Choosing the strain along [001] under uniaxial stress at which Ba2ZrPbO6 (P4/mmm) attains a required band gap

This section looks for the strain along [001] under uniaxial stress at which the band gap of Ba2ZrPbO6 (P4/mmm) comes to 1.697 eV (to within 0.050 eV). The calculations use GLLB-SC in GPAW. The calculations use structures that had previously been relaxed with PBEsol. A run may be requested at -3, -1.5, 0, +1.5 and +3 %, but not at any other setting.

At 0 %, the starting point, the result is 1.497 eV. That is too low, and one run does not show which way to go, so a second run is made at -1.5 %. It gives 1.728 eV. That is close enough to the target to count, and the search ends here.